This search looks for the share of Sr replaced by Ba that gives Sr2BrN (R-3m) a transverse speed of sound of 2.055 km/s, within 0.030 km/s. Each run is a calculation with PET-OMAD-S in UPET. The calculations could be run only at 0, 25, 50, 75 and 100 %.

The first run, at 100 %, gives 1.786 km/s.

The first result, from an end of the range, was too low. All remaining settings lie on one side of it. The next choice is 75 %. That run returns 1.975 km/s.

That was the right direction, just too short a step. So we push on to 50 %. The result is 2.065 km/s.

This result is close enough to the target of 2.055 km/s. The search is over after three runs.